Searching crystals that contain ruthenium for a target effective electron mass

Which of 14 crystals that contain ruthenium has an effective electron mass of 1.422 mₑ, within 0.050 mₑ? We calculated the effective electron mass with r2SCAN in VASP, one candidate at a time. Earlier calculations give the minimum direct gap of every candidate. These values are listed below.

| candidate | structure | minimum direct gap (eV) |
|---|---|---|
| TiAl2Ru | F-43m | 0.620 |
| TiRuTe | half-Heusler | 1.644 |
| Ru2Ge3 | P-4c2 | 0.460 |
| TaRuBi | half-Heusler | 1.118 |
| TiRuO3 | R-3 | 0.737 |
| NbRuAs | half-Heusler | 1.919 |
| NbRuBi | half-Heusler | 1.720 |
| RuAs2 | Pnnm | 0.932 |
| Ga3Ru | P4_2/mnm | 0.914 |
| TaRuP | half-Heusler | 1.855 |
| TiRuO3 | R3c | 0.636 |
| NbRuP | half-Heusler | 1.845 |
| RuP2 | Pnnm | 1.123 |
| TiRuO3 | Cc | 1.026 |

Among crystals that contain ruthenium, a larger minimum direct gap mostly goes with a smaller effective electron mass, according to earlier results. This trend guided the search. The first calculation, for TiRuTe, gives 0.646 mₑ. To raise the result, we chose Ga3Ru, whose minimum direct gap is smaller (0.914 eV). This gives 0.650 mₑ. The result falls short of the target. Ru2Ge3, with its smaller minimum direct gap of 0.460 eV, gives 2.005 mₑ. A straight line through the last two results points to a minimum direct gap near 0.655 eV. The nearest candidate left is TiRuO3 (R3c) (0.636 eV), and it gives 1.439 mₑ. This crystal meets the target of 1.422 mₑ, and the search ends.